Can one of 10 crystals of space group C2 reach a band gap of 5.5 eV? A match within 0.2 eV counts. We test candidates one after another with PBE0@PBE, run in GPAW. The atom positions and cell shapes come from an earlier relaxation with PBE. We already know the mean atomic mass of all candidates. Here it is.

```
candidate,mean atomic mass (u)
SiO2,20.0
Ge2SnO6,40.0
LuYSi2O7,39.3
SiGe2SnO8,35.0
Si2SnCO8,26.2
Mg2SiSnN4,31.4
ZrSnSe2S2,72.0
Pb6Te3Se2S,151.3
TeSe2,95.2
Na4ZrCO6,24.3
```

The choice follows a trend seen in earlier results for crystals of space group C2. In these crystals, the band gap mostly falls as the mean atomic mass rises. A higher mean atomic mass usually means a smaller band gap.

We start with Mg2SiSnN4. The result is 3.9 eV. To bring the value up, we need a lower mean atomic mass. SiO2 has 20.0 u and gives 8.2 eV. A linear estimate puts the ideal mean atomic mass at about 27.2 u. Among those left, Si2SnCO8 is nearest with 26.2 u. It gives 5.5 eV. So the search has found its crystal. It took three runs.